At which biaxial strain in the (0001) plane does the volume per atom of LiCuBi2S6 (R3) come to 20.99 Å³, within 0.03 Å³? The following runs with PBEsol in VASP 6.6.1 settle this. The workflow can run calculations only at -1.2, 0, +1.2 and +2.4 %.

At −1.2 %, the first calculation gives 20.82 Å³. The next run uses +1.2 %. It was chosen because the value so far is too low and because stretching a crystal usually gives it more volume. The result is 21.21 Å³. Drawing a straight line through the last two results, we expect the target near −0.2 %. We run the closest available setting, 0 %, and get 21.01 Å³. This meets the target within the tolerance, and the search is complete after three runs.